### Tuning the maximum zone-centre phonon frequency without LO shift of Be (hcp) by biaxial strain in the (0001) plane

Calculations with optB86b-vdW, carried out in VASP 6.6.1, are used to find the biaxial strain in the (0001) plane at which Be (hcp) has a maximum zone-centre phonon frequency without LO shift of 696.51 cm⁻¹, to within 1.00 cm⁻¹. At settings other than -1.6, -0.8, 0, +0.8 and +1.6 %, no runs could be done.

The first run, at 0 %, gives 686.07 cm⁻¹. This value is too low. Since a single run does not indicate in which direction to proceed, a second run is made at +0.8 %. It gives 680.74 cm⁻¹. A straight line fitted through the two latest points meets the target near −1.57 %. The closest setting available, −1.6 %, yields 697.08 cm⁻¹. With this value the tolerance is met, and the search is complete.